**Density of Ta4NbN5 (Amm2) as a function of biaxial strain in the (001) plane**

The density of Ta4NbN5 (Amm2) depends on the biaxial strain in the (001) plane. The setting at which it reaches 13.647 g/cm³, within 0.030 g/cm³, is located here by calculations with PBE in VASP 6.6.1. Calculations can be performed only at the following settings: -3, -2, -1 and 0 %.

Starting at 0 %, one obtains 13.457 g/cm³. At this stage the result is too low. It is known that stretching a crystal usually lowers its density, and the search therefore moves to −2 %, where the value is 13.857 g/cm³. A straight line through the last two runs reaches the target at about −1.0 %. The nearest available setting is −1 %, which gives 13.653 g/cm³. The result is thus close enough to the target, and the search is complete after three runs.

The runs described above are listed below in the order in which they were carried out.

| strain (%) | density (g/cm³) |
|---|---|
| 0 | 13.457 |
| −2 | 13.857 |
| −1 | 13.653 |